We search for the biaxial strain in the (010) plane at which the mean nearest-neighbour distance of TiSiO4 (Cmmm) reaches 1.826 Å within 0.002 Å, computing each run with PET-OMat-S in UPET 0.3.1. We restrict the calculations to the settings -2.25, -1.5, -0.75 and 0 %, since the setup admits no others.

The first run, at 0 %, gives 1.840 Å. So far the value is too high. We know that stretching a crystal usually moves its atoms apart. The next run therefore uses -0.75 % and returns 1.827 Å. With this result inside the tolerance around the target of 1.826 Å, the search concludes after two runs.